Using Quantum ESPRESSO with LDA, we change the biaxial strain in the (001) plane for Mg3AsP (Pmm2) until its band gap lies within 0.010 eV of 0.935 eV. Before the property calculations, each structure was relaxed with PBEsol. Runs can be done only at 0, +1, +2 and +3 %.

Starting point: 0 %, giving 1.092 eV.

The first run used an end setting of the range and its result was too high, so only settings on one side remain. The next is +2 %, which gives 0.929 eV.

That meets the target 0.935 eV within the tolerance. Search complete after two runs.